The goal is to find, among 9 crystals of four elements, one with a formation energy of −2.195 eV/atom ± 0.090 eV/atom. Each candidate is calculated with vdW-DF-C09 in SIESTA 5.4.2.

Earlier calculations give the following values of mean nearest-neighbour distance for the candidates.

```
candidate	structure	mean nearest-neighbour distance (Å)
GaSbTe2Se	R3m	2.864
Ga2In4Sb5As	P3m1	2.710
In8SbAs2P5	R3m	2.592
Sr2ZnWO6	P2_1/c	2.060
Ga2In4Sb5N	P3m1	2.590
TiAl2Bi3O9	P4/mmm	2.053
Ba2SnPbO6	P4/mmm	2.273
TaPt2SnSe8	P2/m	2.593
NbInP2Cl2	P2/m	2.554
```

Earlier results for crystals of four elements show that those with a larger mean nearest-neighbour distance mostly have a higher formation energy. This guides the choice of the next candidate.

The first candidate is Ga2In4Sb5As, with a formation energy of −0.066 eV/atom. Above the target, so the search turns to a smaller mean nearest-neighbour distance. Ba2SnPbO6, at 2.273 Å, yields −2.189 eV/atom. This is the crystal the search was looking for.